**Screening films with (11-20) faces that contain copper by maximum atomic spin moment**

We searched 12 films with (11-20) faces that contain copper for a maximum atomic spin moment of 3.88 μB (tolerance 0.10 μB), calculating one candidate after another with PBE in VASP.

The table gives the density of states near the Fermi level of each candidate, taken from earlier calculations.

```
candidate,crystal structure,film,DOS within 0.2 eV of the Fermi level (states/eV per atom)
CuRh(11-20),WC type,8.0 Å,1.3
CoCu(11-20),WC type,6.2 Å,1.1
PrCuO2(11-20),R-3m,3.7 Å,1.0
AlCoCu(11-20),P3m1,4.0 Å,0.8
Ni2Cu5Pt7(11-20),–,"10 Å, Ni at the surface",0.9
MnCuSe2(11-20),R-3m,5.6 Å,0.4
FeCuSe2(11-20),P3m1,5.9 Å,0.5
Ni2Cu(11-20),CdI2 type,6.3 Å,1.4
CoNiCu(11-20),P3m1,5.0 Å,1.2
Co2Ni3Cu2(11-20),R3m,5.0 Å,1.3
FeCuSeO(11-20),P3m1,3.5 Å,1.0
NiCu(11-20),R-3m,6.3 Å,1.1
```

For films with (11-20) faces that contain copper, earlier results show that a higher density of states near the Fermi level mostly goes with a smaller maximum atomic spin moment. The choice of candidate follows this.

The first candidate is Ni2Cu(11-20), with a maximum atomic spin moment of 0.69 μB.

Too low. A lower density of states near the Fermi level should help, so AlCoCu(11-20) (0.8 states/eV per atom) comes next, giving 1.57 μB.

Since the value falls short, we chose MnCuSe2(11-20), with a lower density of states near the Fermi level of 0.4 states/eV per atom, and obtained 4.15 μB.

Linearly, the target should lie at a density of states near the Fermi level of about 0.4 states/eV per atom. The nearest remaining crystal is FeCuSe2(11-20) (0.5 states/eV per atom), which gives 2.55 μB.

The closest result was 4.15 μB, obtained for MnCuSe2(11-20). That is not close enough, as the results and the guiding rule indicate a density of states near the Fermi level between 0.4 states/eV per atom and 0.5 states/eV per atom, and no candidate left untried lies in that range. The search therefore closes without a result.